The question here is which biaxial strain in the (001) plane brings the strain normal to the plane of Si2GeSnO8 (Pm) to -0.6 %, within 0.1 %. I ran rigid-ion Morse in LAMMPS to find it. The available runs cover -1.5, -0.75, +0.75 and +1.5 % and nothing in between.

My first calculation is at +1.5 %. It gives -1.3 %. At this point the value was too low, and it is known that a crystal that is stretched in a plane usually gets thinner across it. Following that, I tried -0.75 %, which gave 0.7 %. A straight line through the last two runs reaches the target at about +0.71 %. The nearest setting available is +0.75 %, which gives -0.7 %. That is close enough, so no further runs were needed.